Among 12 crystals of three elements, which reaches a maximum zone-centre phonon frequency without LO shift of 672.3 cm⁻¹ to within 20.0 cm⁻¹? Calculations with VASP at the PBEsol level, one crystal at a time, decide it. The mean atomic mass is already known for all candidates:

| candidate | structure | mean atomic mass (u) |
|---|---|---|
| CdCu3O4 | Pm-3m | 46 |
| ZrVMo2 | P2/m | 84 |
| ZnHgSe2 | P-4m2 | 106 |
| SrAlSi | P-6m2 | 48 |
| Ag2AuSb | P-6m2 | 134 |
| Fe2CoNi | Pmmm | 57 |
| Hf2TaC3 | I4/mmm | 96 |
| MgZnTe2 | P6_3mc | 86 |
| ScInO3 | cubic perovskite | 42 |
| HfTiSi | P-62m | 85 |
| CrBO3 | R-3c | 22 |
| TiAl2Rh | P4/mmm | 51 |

Among crystals of three elements, a higher mean atomic mass has mostly gone with a lower maximum zone-centre phonon frequency without LO shift in earlier results. The choice follows this.

First up is TiAl2Rh: 388.6 cm⁻¹. Too low. Next is ScInO3, with the lower mean atomic mass of 42 u, giving 687.7 cm⁻¹. That is within tolerance. This crystal is the one looked for, and the search ends.